**A search among single layers for a given electron affinity**

It is asked which of 12 single layers has an electron affinity of 3.86 eV, within 0.08 eV. The electron affinity is calculated with r2SCAN in VASP for one candidate at a time. The geometries had been obtained in advance by relaxation with r2SCAN+D3(BJ).

The band gap of each candidate is known from earlier calculations and is listed in the table below.

| candidate | band gap (eV) |
|---|---|
| GeSn2Se6 | 0.68 |
| InSe | 2.07 |
| GaSe | 2.06 |
| GeP | 2.01 |
| Sn3Se4S2 | 1.24 |
| Bi2TeSe2 | 1.48 |
| WS3 | 1.29 |
| Bi2Te2S | 1.22 |
| TiSn2S6 | 0.94 |
| AlSe | 1.94 |
| GaIn2Se3 | 2.15 |
| WMoSe4 | 1.60 |

In earlier results for single layers, the electron affinity mostly falls as the band gap rises, a larger band gap going with a smaller electron affinity. This trend guides the selection. As the first candidate, Bi2Te2S is taken. Its electron affinity comes out as 4.43 eV. The value is too high. The next candidate is therefore WMoSe4, whose band gap is larger, at 1.60 eV, and for which 3.83 eV is obtained. The target is met by WMoSe4, for which 3.83 eV is obtained. In all, two runs were required.